The aim here is to find the share of Al replaced by In at which AlN (rock salt) has a lattice parameter a of 4.64 Å, within 0.02 Å. The calculations use PBE+D3 in VASP. We only have calculations at 0, 25, 50, 75 and 100 %, so those are the settings to choose from.

The search begins at 75 %, with a result of 4.56 Å. The target is higher than that, but one point isn't enough to know which way to go. A run at 25 % gives 4.26 Å. A linear estimate from the last two runs points to about 88 %. We use 100 %, the closest setting available, and get 4.68 Å. No setting hits the target of 4.64 Å. The results for 75 % and 100 %, which are neighbours, lie on either side of it, but neither is within the tolerance. The closer of the two is 100 %, with 4.68 Å. A straight line between the two results reaches the target at about 92 %.